### Identifying a crystal of suitable maximum zone-centre phonon frequency without LO shift among crystals of space group R-3m

Which of 14 crystals of space group R-3m has a maximum zone-centre phonon frequency without LO shift of 920.07 cm⁻¹, within 30.00 cm⁻¹? The maximum zone-centre phonon frequency without LO shift is calculated with PBEsol in the unnamed plane-wave code for one candidate at a time.

Earlier calculations provide the volume per atom for all candidates. These values are collected below.

\begin{tabular}{lr}
\hline
candidate & volume per atom (Å³) \\
\hline
V2GaC & 11.70 \\
ZrSi5N8 & 9.22 \\
BaTiF6 & 14.13 \\
Zn2GaIn3O8 & 12.11 \\
NaAlO2 & 9.47 \\
ScInTe2 & 29.00 \\
CoNiO2 & 9.30 \\
CdGeN2 & 15.90 \\
SnPbSe2 & 27.33 \\
Nb2V3Mo & 15.24 \\
PbSnS2 & 24.66 \\
SrReF6 & 13.47 \\
HfNbB2 & 12.77 \\
HfNiSi4 & 15.22 \\
\hline
\end{tabular}

Among crystals of space group R-3m, a larger volume per atom mostly goes with a smaller value of maximum zone-centre phonon frequency without LO shift, according to earlier results. The search makes use of this. The first candidate is SnPbSe2, with a maximum zone-centre phonon frequency without LO shift of 141.55 cm⁻¹. Because the result is too low, ZrSi5N8 is calculated next. Its volume per atom of 9.22 Å³ is smaller, and it yields 925.87 cm⁻¹. This is the crystal that was looked for, and the search ends.